### Adjustment of pressure for a prescribed mean nearest-neighbour distance of SnAs (rock salt)

Calculations with r2SCAN in GPAW 26.7.0 were used to determine the pressure at which the mean nearest-neighbour distance of SnAs (rock salt) reaches 2.835 Å, within 0.002 Å. No settings other than 0, 1, 2, 3 and 4 GPa were considered in the calculations.

At 0 GPa, the first run yields 2.872 Å.

The next run used 1 GPa, which gave 2.859 Å. This setting was chosen on the side indicated by physics, since pressure usually brings the atoms closer together and the preceding value was too high.

A linear estimate through the last two results gives about 2.8 GPa. The closest available setting, 3 GPa, is used next and yields 2.836 Å.

The deviation from the target is within the tolerance. The search was therefore closed.